Using PBE in the unnamed code, the density is calculated candidate by candidate until one of the 17 crystals of two elements comes within 0.50 g/cm³ of 12.00 g/cm³.

Known values of mean atomic mass for all candidates are listed here.

```
candidate    structure  mean atomic mass (u)
HfN        zinc blende                  96.2
TaF          rock salt                 100.0
K3Br        Cu3Au type                  49.3
BeH4             Im-3m                   2.6
BN         zinc blende                  12.4
AlO2            P6/mmm                  19.7
Ti2C5             C2/m                  22.3
Ni3I        Cu3Au type                  75.7
Hf4H3            P-42m                 102.4
CaPb2             R-3m                 151.5
Ti3H2            P-6m2                  29.1
TaN          CsCl type                  97.5
Al3As2            R-3m                  46.2
Hf3B        Cu3Au type                 136.6
CdS        zinc blende                  72.2
KTi          CsCl type                  43.5
LaF5             P-6m2                  39.0
```

The choice of candidates follows a pattern seen in earlier results for crystals of two elements: a higher mean atomic mass mostly comes with a higher density.

Starting with Hf3B, the calculation gives 12.91 g/cm³. Too high. The search turns to Hf4H3, whose mean atomic mass of 102.4 u is lower, and finds 12.01 g/cm³. With this result, the search has found its crystal.